This record covers a search among 8 crystals of space group R3c that contain oxygen for a band gap of 5.289 eV within 0.100 eV. The band gap of each candidate was calculated individually, using LDA in GPAW. Previously calculated volumes per atom of the candidates are listed below.

\begin{tabular}{lr}
\hline
candidate & volume per atom (Å³) \\
\hline
LuAlO3 & 9.8 \\
NaSbO3 & 11.1 \\
GaInO3 & 10.8 \\
LiTaO3 & 10.2 \\
NaBiO3 & 12.7 \\
LiNbO3 & 10.2 \\
ZnSnO3 & 10.8 \\
ScGaO3 & 10.4 \\
\hline
\end{tabular}

Earlier results for crystals of space group R3c that contain oxygen showed that those with a larger volume per atom mostly had a smaller band gap. This trend was used to choose the next candidate. Run one was done for NaSbO3 and gave 1.668 eV. Since the value fell short of the target, LuAlO3 was chosen for its smaller volume per atom of 9.8 Å³. The result was 5.279 eV. The result met the target of 5.289 eV within the tolerance, so this was the crystal being sought.